Density across crystals of space group R-3m: progress toward a match

Our aim was to identify, among 15 crystals of space group R-3m, a crystal with a density of 13.07 g/cm³ to within 0.30 g/cm³. Each candidate's density was calculated in turn with PET-OMAD-S in UPET.

The mean atomic mass of every candidate is already known and is listed in the table below.

| candidate | mean atomic mass (u) |
|---|---|
| Sn4SeS3 | 81.25 |
| Hf2C | 123.00 |
| K5Br2Cl3 | 46.16 |
| CoAuSi4 | 61.37 |
| CaGa2As2 | 65.87 |
| TaMo2B6 | 48.63 |
| AlW2C | 101.67 |
| Y2ScAlN4 | 38.22 |
| AuAsO2 | 75.97 |
| Ta2C | 124.64 |
| Nb2V2WC5 | 53.16 |
| TiRh | 75.39 |
| SrPbCl4 | 72.77 |
| MgCu3 | 53.74 |
| GaInP2 | 61.62 |

Earlier results for crystals of space group R-3m show that those with a higher mean atomic mass mostly also have a higher density, and this was used to guide the choice of candidates. Our starting point was TiRh, for which the calculation gave 8.54 g/cm³. The result was too low. We therefore chose a candidate with a higher mean atomic mass, AlW2C with 101.67 u, and obtained 12.93 g/cm³. With this result the sought crystal had been found, and no further candidates were examined.